# Finding the biaxial strain in the (001) plane at which SiSn (Pmma) reaches a given density

SiSn (Pmma): which biaxial strain in the (001) plane gives a density of 4.75 g/cm³, to within 0.01 g/cm³? Calculations with LDA in CP2K 2026.2 should answer this. Possible settings for the runs: -2.4, -1.6, -0.8 and 0 % only.

First run at -0.8 %: 4.79 g/cm³. The result is too high, and stretching a crystal usually lowers its density. Moved to 0 % accordingly, which gives 4.75 g/cm³. That meets the target of 4.75 g/cm³ within tolerance. No further runs needed.